Selection from crystals of space group P-3m1 by elastic constant C13

This search targets an elastic constant C13 of 53.65 GPa, within 3.00 GPa, among 12 crystals of space group P-3m1. Each candidate is calculated separately with PET-OMAD-S in UPET 0.3.1.

The table lists the volume per atom for every candidate, taken from previous calculations.

| candidate | volume per atom (Å³) |
|---|---|
| Cs2PdC2 | 28.213 |
| Rb2PdC2 | 25.773 |
| CaAl2Ga2 | 21.769 |
| CdPb2SeS2 | 24.361 |
| La3C2I | 24.325 |
| ZnPtSn2 | 20.756 |
| K2PdC2 | 23.410 |
| Ca3Bi2 | 33.781 |
| ScNbTe2 | 22.280 |
| TaNb2C3 | 11.003 |
| CsLi3S2 | 31.197 |
| Na2InCl3 | 24.736 |

Earlier results for crystals of space group P-3m1 show that a larger volume per atom mostly goes with a lower elastic constant C13, which guides the choice of candidates. The search begins with CaAl2Ga2. Its calculated elastic constant C13 is 35.24 GPa. The result falls short of the target. We turn to ZnPtSn2, whose volume per atom is smaller at 20.756 Å³, and obtain 55.72 GPa. After two runs, this crystal is identified as the one sought.